## Search over biaxial strain in the (010) plane for a target density of LiGaO2 (Pna2_1)

For LiGaO2 (Pna2_1), the question was at which biaxial strain in the (010) plane its density would equal 4.026 g/cm³, within 0.005 g/cm³. It was answered with PBE calculations run in VASP. Only -1, -0.5, 0, +0.5 and +1 % were available as settings for the runs.

At +0.5 %, the first result was 4.012 g/cm³.

The last value was too low. The next setting, 0 %, was taken from the side indicated by the fact that stretching a crystal usually lowers its density, and the run gave 4.036 g/cm³. The search closed with no setting inside the tolerance. The results for 0 % and +0.5 %, two neighbouring settings, lay on either side of 4.026 g/cm³. Of these, 0 % was closer, giving 4.036 g/cm³. A linear estimate put the target at roughly +0.21 %.